Calculations with PBE+D3(BJ) in the unnamed plane-wave code were run to find the pressure that brings the lattice parameter c of NbMoSeS3 (P3m1) to 12.1778 Å, within 0.0100 Å. Calculations can only be run at 0, 0.5, 1, 1.5 and 2 GPa.

At 1 GPa, the first run gives 12.0230 Å. So far the value is too low. Since pressure usually shortens the lattice parameters, the next setting lies on the side that corrects this, and 0.5 GPa gives 12.0931 Å. From a linear estimate through the last two runs, the target lies at about -0.10 GPa. The closest setting, 0 GPa, gives 12.1734 Å. The target of 12.1778 Å is met within the tolerance, and no further runs are needed.

The table below gives every run in the order of execution.

```
pressure (GPa)    c (Å)
1               12.0230
0.5             12.0931
0               12.1734
```